# Searching among crystals that contain nitrogen for a chosen band gap

Among 11 crystals that contain nitrogen, we look for one whose band gap is 2.4 eV, to within 0.1 eV. Each candidate is calculated separately with PBEsol, using Quantum ESPRESSO. All structures had first been relaxed with PBE, and the calculations were then done on those structures. The following table shows the mean atomic mass for all candidates, taken as known.

| candidate | mean atomic mass (u) |
|---|---|
| Sc3In2N5 (C2/m) | 43.5 |
| YSc2N3 (P-3m1) | 36.8 |
| NaNO2 (Imm2) | 17.2 |
| Zr6PC2N (R3) | 61.6 |
| VCrW2N4 (Pmm2) | 65.8 |
| Sc3GaN4 (Imma) | 32.6 |
| TaMoN2 (P-3m1) | 76.2 |
| Y3InN4 (R-3m) | 54.7 |
| RuWN2 (P3m1) | 78.2 |
| ScGaN2 (P3m1) | 35.7 |
| ScGaInN3 (Cm) | 45.3 |

The choice is guided by what earlier results show for crystals that contain nitrogen. Within this group, a higher mean atomic mass mostly comes with a smaller band gap.

The first candidate is Sc3GaN4, and its band gap comes out as 0.3 eV.

That lies below the target, so we look for a lower mean atomic mass. The choice is NaNO2, whose mean atomic mass is 17.2 u, and the result is 2.4 eV.

At 2.4 eV, NaNO2 is close enough to 2.4 eV, and the search is complete after two runs.